A crystal with the wanted mean nearest-neighbour distance among crystals that contain sulfur

Task: among 15 crystals that contain sulfur, locate one whose mean nearest-neighbour distance lies within 0.010 Å of 2.326 Å. Each candidate gets its own PBEsol calculation in VASP. The table below gives the mean atomic mass, known in advance, for each candidate.

```
candidate     structure  mean atomic mass (u)
Zn2CdHgSe2S2       P3m1                 83.23
Zn4HgSeS4           R3m                 66.93
InAgSeS              Cc                 83.43
Mg2Zn2Te3S           Pm                 74.28
BaCd2S3            Cmmm                 76.39
Ti5S4              I4/m                 40.84
MgNi4S6             R-3                 41.04
Cd4SeS3            Amm2                 78.10
CdHg3Se2S2         P3m1                117.03
Li2TaNbS6           R-3                 48.01
CaLiAgS2          I-4m2                 43.80
NaAgH2S2             Pm                 32.83
AlFeAs2S6           R3m                 42.50
Na3AsS4           P-43m                 34.02
Ti3CrCu2S8         R-3m                 41.37
```

Earlier results for crystals that contain sulfur show that those with a higher mean atomic mass mostly have a larger mean nearest-neighbour distance. This guides the choice of candidates.

1. Starting candidate Li2TaNbS6. Result: 2.430 Å.
2. The result lies above the target. Next is Na3AsS4, whose mean atomic mass is lower (34.02 u), and it yields 2.412 Å.
3. Too high. We pick NaAgH2S2 with a lower mean atomic mass of 32.83 u and obtain 1.786 Å.

The search ends with no match after three runs. Judging by the results and the guiding rule, the wanted mean atomic mass lies between 32.83 u and 34.02 u, but the untried candidates offer nothing there. The best result remains 2.412 Å for Na3AsS4.